Volume per atom of ZnGeN2 (R3m) as a function of pressure

The question addressed here is at which pressure the volume per atom of ZnGeN2 (R3m) comes to 10.734 Å³, allowing a deviation of 0.040 Å³. Calculations with PBEsol, run in GPAW 26.7.0, are used to answer it. Runs can be carried out at 0, 5, 10 and 15 GPa and at no other settings.

A first calculation at 0 GPa returns 11.549 Å³.

The value so far was too high, and since pressure lowers the volume per atom, the search moved to 10 GPa, which gave 10.953 Å³.

According to a linear estimate based on the last two runs, the target is reached at about 13.7 GPa. The nearest available setting is 15 GPa, where the result is 10.711 Å³.

At 15 GPa the calculation gives 10.711 Å³, close enough to 10.734 Å³, and the search ends after three runs.